Runs with PBE+D3 in CP2K are used to find the biaxial strain in the (001) plane that brings the density of AlCl3 (C2/m) to 2.55 g/cm³, within 0.01 g/cm³. Calculations are available only at -2.4, -1.2, 0, +1.2 and +2.4 %.

The search starts at 0 %, which gives 2.45 g/cm³.

So far the result is too low, and stretching a crystal usually lowers its density. The search therefore continues with −2.4 %, giving 2.55 g/cm³.

This is within the tolerance, so the search ends after two runs.